Control of volume per atom in ZrC (rock salt) by pressure

This study identifies, by calculation, the pressure required for the volume per atom of ZrC (rock salt) to equal 12.48 Å³ within 0.01 Å³. All runs use LDA as implemented in SIESTA. No settings other than 0, 1.5, 3 and 6 GPa were included in the calculations.

An initial run at 0 GPa yields 12.56 Å³. The present value is too high. Because pressure lowers the volume per atom, the appropriate next setting is 1.5 GPa, and this yields 12.48 Å³. As this matches 12.48 Å³ within the tolerance, the procedure is complete after two runs.